### InSnO4 (I-4m2): finding the right biaxial strain in the (110) plane for a target density

Goal for InSnO4 (I-4m2): find the biaxial strain in the (110) plane at which its density reaches 5.81 g/cm³, within 0.01 g/cm³. We calculate this with r2SCAN in VASP 6.6.1. The available settings are limited to -3.6, -2.4, -1.2 and 0 %, and the answer must be sought among these.

Starting point 0 %, result 5.72 g/cm³. With the value too low and knowing that stretching a crystal usually lowers its density, we step over to -2.4 %. That run gives 5.81 g/cm³. That matches 5.81 g/cm³ within the tolerance. Search finished.